Finding the biaxial strain in its plane at which PbIF (single layer) reaches a target minimum direct gap

The aim is to find the biaxial strain in its plane at which PbIF (single layer) has a minimum direct gap of 3.668 eV, to within 0.009 eV. I use HSE06 in VASP. The geometries come from an earlier relaxation with PBE. Runs are available at -1.5, -0.75, 0, +0.75 and +1.5 % and at no other settings.

My first run is at -0.75 %. It gives 3.715 eV.

Too high so far. I probe +0.75 % to see which way the value moves, and obtain 3.620 eV.

A linear estimate from the two latest runs gives about -0.01 %. The closest setting I can use is 0 %. It gives 3.673 eV.

This result lies within the tolerance of the target, and I stop after three runs.